**The density of TaNbC2 (P-6m2) as a function of biaxial strain in the (10-10) plane, and where it meets the target**

The aim here is a density of 10.890 g/cm³ for TaNbC2 (P-6m2), accurate to 0.020 g/cm³, and the setting to vary is the biaxial strain in the (10-10) plane. All runs use PBEsol in VASP. The calculations are limited to a fixed set of settings, namely 0, +0.75, +1.5 and +2.25 %, and no values in between are available.

The first calculation is done at +2.25 %. It gives 10.583 g/cm³. The value so far is too low. Since stretching a crystal usually lowers its density, the next setting should lie on the side this indicates, and so we take +0.75 %, which gives 10.791 g/cm³. A straight line through the last two runs reaches the target at about +0.04 %. The nearest available setting is 0 %, and it gives 10.904 g/cm³. That settles it. At 0 %, the result of 10.904 g/cm³ lies within the tolerance, after three runs.

In order of execution, the runs discussed so far are summarised below.

| strain (%) | density (g/cm³) |
|---|---|
| 2.25 | 10.583 |
| 0.75 | 10.791 |
| 0 | 10.904 |